The 13 crystals that contain lanthanum considered here are calculated one at a time with PBEsol in GPAW, until one gives a band gap of 0.7 eV within 0.1 eV. Values of the formation energy from earlier calculations are given for each candidate in the table below.

```
candidate   structure  formation energy (eV/atom)
Ba2LaCu3O6     P4/mmm                     -1.9031
La3ScO6          P3m1                     -3.3927
LaCdHg2       Heusler                     -0.5136
LaSn2O6         I-42m                     -1.9021
La8Se3N4O3         Pm                     -2.0998
LaLuGa2S6      P4/mmm                     -0.9151
LaTaO4          I-4m2                     -3.1346
LaAlSe3          R-3c                     -1.3276
SrLaSn8          Amm2                     -0.4436
LaInRh2Bi        I4mm                     -0.4571
La2TaNbO8          P2                     -3.2502
NaLaTiSnO6       P4mm                     -2.6383
LaAl2BiO6        Imm2                     -2.7587
```

In earlier results for crystals that contain lanthanum, those with a higher formation energy have mostly shown a smaller band gap. The search makes use of this.

Starting with LaInRh2Bi, one obtains 0.0 eV.

With the result below the target, LaLuGa2S6 follows, having a formation energy of -0.9151 eV/atom, which is lower. Its result is 0.0 eV.

The result falls short of the target. The next candidate is therefore LaAlSe3, whose formation energy is lower at -1.3276 eV/atom, and it yields 0.6 eV.

With the target of 0.7 eV met within the tolerance, the search ends here, after three runs, with this crystal.